Tuning the mean nearest-neighbour distance of LiNbO3 (R3c) through the strain along [11-20] under uniaxial stress

The task is to find the strain along [11-20] under uniaxial stress at which LiNbO3 (R3c) has a mean nearest-neighbour distance of 1.918 Å, within 0.001 Å. Calculations with PBE, run in VASP, provide the answer. The available runs cover -1.5, -1, -0.5 and 0 % and nothing in between.

A first run at −1.5 % returns 1.914 Å. So far the result is too low, and stretching a crystal usually moves its atoms apart. That points the search toward −0.5 %, where the value becomes 1.921 Å. The last two results, joined by a straight line, suggest about −0.93 %. At −1 %, the nearest setting on offer, the value is 1.918 Å. This result falls inside the tolerance, and the search stops here.

For reference, the runs appear below in the sequence in which they were made.

```
strain (%)  mean nearest-neighbour distance (Å)
−1.5                                      1.914
−0.5                                      1.921
−1                                        1.918
```